The density of states near the Fermi level of ScHf5 (P-62m) as a function of thickness of a film with (10-10) faces, with a search for a target value

At which thickness of a film with (10-10) faces does the density of states near the Fermi level of ScHf5 (P-62m) reach 1.366 states/eV per atom, within 0.030 states/eV per atom? I answer this with PBEsol calculations in GPAW 26.7.0. Only the settings 4.8, 9.5, 14.3 and 19.1 Å can be calculated here.

Starting at 14.3 Å, I get 0.818 states/eV per atom. The result lies below the target, but the direction is not yet clear from one run, so I try 4.8 Å. That gives 1.361 states/eV per atom. This result is within the tolerance, which ends the search after two runs.